### Screening crystals that contain tin for a target value of the mean nearest-neighbour distance

Among 13 crystals that contain tin, one is sought whose mean nearest-neighbour distance equals 1.921 Å within 0.040 Å. The candidates are calculated one after the other with PBEsol in GPAW 26.7.0. The candidates are listed below together with their known mean atomic mass.

```
candidate                  mean atomic mass (u)
FeRu2Sn (Heusler)                            94
CsRbSnI4Br2 (I-4m2)                         112
SnO2 (C222_1)                                50
HfSi3GeSnN8 (Pm)                             40
CsRbSn2Cl6 (P4/mmm)                          67
HfSn3O8 (C2/m)                               55
NiAuSnBi (P3m1)                             146
SnPb (P3m1)                                 163
HgSnS2 (P4/mmm)                              96
CoNi2Sn6 (I4/mmm)                            99
AgAu4Sn (P-6m2)                             169
Ge7Sn3Pb2 (Cm)                              107
HfSnO3 (cubic perovskite)                    69
```

Among crystals that contain tin, a higher mean atomic mass has in earlier results mostly gone with a larger mean nearest-neighbour distance, and the search is guided accordingly.

For HgSnS2, the first candidate, the calculation gives 2.788 Å. The result lies above the target. The next choice is therefore HfSi3GeSnN8, whose mean atomic mass of 40 u is lower. Its result is 1.803 Å. A straight line through the last two results puts the target at a mean atomic mass of about 47 u. Of the crystals left, SnO2 comes nearest, with 50 u. It gives 1.931 Å. The search is thus complete: this crystal meets the requirement within the tolerance.